Minimum optical phonon frequency of CsO (Immm) as a function of pressure

This section determines the pressure at which the minimum optical phonon frequency of CsO (Immm) reaches 67 cm⁻¹, within 1 cm⁻¹, using PBE calculations in VASP. Calculations are available only at the settings 0, 1, 2 and 4 GPa.

A first calculation at 0 GPa yields 63 cm⁻¹.

The value from the first run, made at the end of the available range, is too low. The search accordingly moves to the settings that remain on one side, beginning with 1 GPa, which gives 67 cm⁻¹. This satisfies the tolerance, which concludes the search.